Which of 10 crystals of space group R3m that contain antimony has a minimum optical phonon frequency of 38 cm⁻¹, within 1 cm⁻¹? You calculate the minimum optical phonon frequency for one candidate at a time with PBEsol in the unnamed code. Earlier calculations give the volume per atom for every candidate. We collect these values in the following table.

| candidate | volume per atom (Å³) |
|---|---|
| AlGaSbAs | 25.7 |
| Ga2BiSb | 30.1 |
| Al3GaSb4 | 29.0 |
| GaIn4Sb5 | 33.4 |
| GaInSb2 | 31.6 |
| AlGaIn2Sb4 | 31.7 |
| Ga3In2Sb5 | 31.0 |
| Al5SbAs3P | 23.5 |
| B5SbAsP3 | 13.2 |
| CdSnSb2 | 34.3 |

We pick candidates with a simple rule that holds for crystals of space group R3m that contain antimony: a larger volume per atom usually comes with a lower minimum optical phonon frequency.

1. The first candidate is Al5SbAs3P, and its minimum optical phonon frequency comes out as 43 cm⁻¹.
2. The value is too high. Next is AlGaSbAs, whose volume per atom of 25.7 Å³ is larger, and the result is 53 cm⁻¹.
3. The rule of thumb fails for AlGaSbAs, whose result lies further from the target. Other factors besides the volume per atom matter, and the search continues. Since the value exceeds the target, Ga2BiSb comes next, with a larger volume per atom of 30.1 Å³. It gives 34 cm⁻¹.
4. A linear estimate from the last two results points to a volume per atom near 29.2 Å³. The closest remaining candidate is Al3GaSb4 (29.0 Å³), which yields 38 cm⁻¹.

The value is close enough to 38 cm⁻¹, so this crystal is the answer.